The task: find the biaxial strain in the (0001) plane at which ScCl3 (R-3) has a volume per atom of 27.1 Å³, within 0.1 Å³. We use PET-OMat-S+D3(BJ) in UPET for each run. Keep the available settings in mind. They are 0, +1.5, +3 and +4.5 %, and nothing in between.

The first run, at 0 %, gives 25.8 Å³. With the value too low, we look to what we know: stretching a crystal usually gives it more volume. This points to +3 %, which gives 27.1 Å³. The run at +3 % gives 27.1 Å³, which meets the target. The search took two runs.